The aim is the pressure at which ZnSiN2 (R-3m) has a density of 5.93 g/cm³, to within 0.01 g/cm³. Calculations use PET-OMat-S+D3(BJ) in UPET 0.3.1. The available settings are 0, 2, 4, 6 and 8 GPa. No other setting can be run.

The first run, at 0 GPa, gives 5.89 g/cm³.

It is known that pressure raises the density. Because the current value is too low, the next run used 2 GPa and obtained 5.94 g/cm³.

That result is within the tolerance, and the search stops after two runs.

An exact 5.93 g/cm³ would lie at roughly 1.60 GPa, interpolating between the runs.